The aim of this search is to find the strain along [010] under uniaxial stress at which the volume per atom of Si3SnO8 (C2/m) reaches 9.100 Å³, within 0.006 Å³. The question is answered with PBE calculations in Quantum ESPRESSO 7.5. The calculations are possible at the settings -2, -1, 0, +1 and +2 % and at no others.

The search begins at 0 %, where the result is 9.068 Å³. So far the value is too low. Since stretching a crystal usually gives it more volume, the next setting should lie on the side that corrects this, and +2 % was chosen. It gave 9.127 Å³. A straight line through the last two results reaches the target at about +1.1 %. The nearest available setting is +1 %, which gives 9.097 Å³. This is within the tolerance, and the search ends here after three runs.